Locating a desired band gap among crystals of three elements

Here the aim was a band gap of 2.64 eV, within 0.10 eV, among 10 crystals of three elements. Each candidate was calculated in turn at the r2SCAN level in the unnamed plane-wave code. For each candidate, the table below lists the shortest interatomic distance from earlier calculations.

| candidate | shortest distance (Å) |
|---|---|
| K2MgH4 (I4/mmm) | 2.002 |
| MnTlF3 (cubic perovskite) | 2.119 |
| MgAl2C2 (P-3m1) | 2.002 |
| Mg2FeH6 (Fm-3m) | 1.545 |
| ZnSiP2 (chalcopyrite) | 2.256 |
| Ti3SiC2 (P6_3/mmc) | 2.089 |
| KTaO3 (cubic perovskite) | 1.995 |
| Rb3AsF6 (Fm-3m) | 2.047 |
| LiTaO3 (R3c) | 1.910 |
| CsGeBr3 (cubic perovskite) | 2.772 |

Among crystals of three elements, a larger shortest interatomic distance has mostly gone with a smaller band gap in earlier results. The search was guided by this relation.

With MgAl2C2 as the first candidate, the band gap is 2.13 eV.

Next, LiTaO3 was chosen for its smaller shortest interatomic distance of 1.910 Å, since the previous value was too low. It yields 4.36 eV.

Following the linear estimate of about 1.981 Å for the shortest interatomic distance, the next candidate was KTaO3 (1.995 Å), which yields 2.63 eV.

Accordingly, this is the crystal being sought, found after three runs.